A worked example: setting the transverse strain of Al4GaP5 (Imm2) through the strain along [010] under uniaxial stress

In this example we ask at which strain along [010] under uniaxial stress the transverse strain of Al4GaP5 (Imm2) reaches -0.111 %, within 0.020 %. We answer the question with calculations using PBE in the unnamed code. Only the settings -1, -0.5, +0.5 and +1 % are available for the calculations.

A first calculation is made at -0.5 %. The result is 0.122 %. The value so far is too high. We know that a crystal that is stretched in one direction usually shrinks across it, so the next setting to try is +1 %. It gives -0.245 %. A straight line through the last two results reaches the target at about +0.45 %. The nearest available setting is +0.5 %, which gives -0.122 %. This is within the tolerance of the target, so the search ends here after three runs.

All of the calculations described above are gathered below, listed in the order in which they were made.

```
strain (%)  transverse strain (%)
-0.5                        0.122
1                          -0.245
0.5                        -0.122
```